Finding the pressure that gives LiO (P6_3/mmc) a desired density

The question here is at which pressure the density of LiO (P6_3/mmc) reaches 2.38 g/cm³, within 0.01 g/cm³. Calculations with PBEsol in VASP are used to answer it. Calculations are available only at the following settings: 0, 1.5, 3, 4.5 and 6 GPa.

A first calculation at 4.5 GPa yields 2.51 g/cm³. With the result too high, we can rely on a simple physical fact: pressure raises the density. The setting that this suggests next is 3 GPa, and it gives 2.47 g/cm³. A linear estimate from the last two points puts the target near -0.4 GPa, so we run at 0 GPa, the closest setting, and obtain 2.38 g/cm³. The result lies within the tolerance of the target value, so no further runs are needed.

For reference, all of the runs discussed so far are collected in the following table in the order in which they were made.

```
pressure (GPa)  density (g/cm³)
4.5                        2.51
3                          2.47
0                          2.38
```